Among 12 crystals that contain cerium, I'm looking for one whose volume per atom comes to 11.68 Å³, within 0.50 Å³. Method: MACE-MPA-0 in MACE 0.3.16, one candidate per run. Each candidate's mean atomic mass is already available. The list:

\begin{tabular}{lrr}
\hline
candidate & structure & mean atomic mass (u) \\
\hline
Ce2TaPO8 & Cm & 51.68 \\
CeAuBiSb & Pmm2 & 166.96 \\
CeH3C3O6 & R3m & 21.17 \\
Li2CeP2 & P4/nmm & 43.19 \\
CeNi2Ge2 & I4/mmm & 80.55 \\
CeHfN2 & P4/mmm & 86.66 \\
CeN & rock salt & 77.06 \\
CeGaO3 & cubic perovskite & 51.57 \\
Ba2CeZrO6 & P4/mmm & 60.20 \\
Ce2LuYO6 & Pm & 64.01 \\
Ce2AsP & R-3m & 96.53 \\
CeRu2Si2 & I4/mmm & 79.69 \\
\hline
\end{tabular}

Past results on crystals that contain cerium point one way. A higher mean atomic mass usually comes with a larger volume per atom, and that helps decide what to try.

Ce2TaPO8 goes first and comes out at 12.24 Å³. The result is above the target, so the next candidate should have a lower mean atomic mass. CeGaO3 has 51.57 u and comes out at 11.80 Å³. So this crystal is the one, and no further candidates need checking.